## Finding the pressure at which Th2P2SeS (P2_1/m) reaches a target volume per atom

We sought the pressure at which the volume per atom of Th2P2SeS (P2_1/m) reaches 21.28 Å³, within 0.04 Å³, using PBEsol calculations in the unnamed code. Only the settings 0, 1, 2, 3 and 4 GPa are accessible in the present set of runs.

We started at 3 GPa, which gives 20.99 Å³. At this stage the result was too low. It is known that pressure lowers the volume per atom, so 1 GPa was chosen next, giving 21.36 Å³.

The runs at 1 GPa and 3 GPa bracket the target. An intermediate run at 2 GPa gives 21.17 Å³. Neither 1 GPa nor 2 GPa, which are neighbouring settings, gives a result within the tolerance, although the target of 21.28 Å³ lies between their values. The closest result is that of 1 GPa, namely 21.36 Å³. A linear estimate between the two points gives about 1.4 GPa.